The task is to find, among 17 crystals of 5 elements, one with a Young's modulus of 58.4 GPa, give or take 5.0 GPa. Candidates are calculated one by one with PET-OMat-S in UPET 0.3.1.

The table that follows sets out the mean nearest-neighbour distance for each candidate, taken from earlier calculations.

| candidate | structure | mean nearest-neighbour distance (Å) |
|---|---|---|
| Ni2PdPtSiGe3 | Pm | 2.4034 |
| Mg2Hg2Ge3PbAs8 | C2 | 2.5396 |
| HfSi2GeSn2N8 | Pm | 1.8475 |
| Ba2SrCaLi4Bi4 | C2/m | 3.0894 |
| CoNi6PdSi4Ge4 | Cm | 2.3362 |
| Mn4Al8Co2CuAu | Fmmm | 2.5470 |
| VMn3Fe4Co4Si4 | P-43m | 2.4218 |
| CoNiIrRuSi8 | Pmm2 | 2.3662 |
| CdCu2PbTeS3 | Cm | 2.4216 |
| Li2Ag2Sn2SbAs3 | Fmm2 | 2.6809 |
| GaInCdSiAs4 | I-4 | 2.4790 |
| ZnAgAuGeTe4 | I-4 | 2.7024 |
| Zn2Cd2Te2SeS | Pm | 2.5737 |
| ScAl6Ga3In2P12 | P1 | 2.3992 |
| Zn3Al3AsP2S3 | Cm | 2.3501 |
| Li4Al2Ga4GeSn | Cm | 2.6580 |
| AlIn4SbAs5P | Cm | 2.5967 |

The choice is guided by what earlier results show for crystals of 5 elements: those with a larger mean nearest-neighbour distance mostly have a lower Young's modulus.

The search opens with Ba2SrCaLi4Bi4, and the result is 51.0 GPa. Since the value is below the target, a crystal with a smaller mean nearest-neighbour distance comes next. ZnAgAuGeTe4, whose mean nearest-neighbour distance is 2.7024 Å, yields 43.1 GPa. Contrary to the rule of thumb, ZnAgAuGeTe4 takes us further from the target, a reminder that the mean nearest-neighbour distance is not the whole story. We carry on. To bring the value up, the next choice has a smaller mean nearest-neighbour distance: Li4Al2Ga4GeSn, at 2.6580 Å, giving 49.2 GPa. That is too low, so the next candidate should have a smaller mean nearest-neighbour distance: AlIn4SbAs5P, with 2.5967 Å. It gives 40.6 GPa. Here the rule of thumb fails: the value for AlIn4SbAs5P moves away from the target, so the mean nearest-neighbour distance cannot be all that matters. The search carries on. To bring the value up, the next choice has a smaller mean nearest-neighbour distance: Mg2Hg2Ge3PbAs8, at 2.5396 Å, giving 57.2 GPa. This is the crystal being sought, so the search ends here.